Goal: find the share of Ga replaced by Tl that brings the volume per atom of AlGa (R-3m) to 21.270 Å³, give or take 0.400 Å³. Method: MACE-MPA-0, code: MACE. Runs are possible only at 0, 25, 50 and 100 %.

The first run, at 0 %, gives 17.319 Å³.

With the first run at an end of the range and its value too low, there is just one side left to search. Next in line is 50 %, giving 21.190 Å³.

That meets the target of 21.270 Å³ within the tolerance, so no further runs are needed.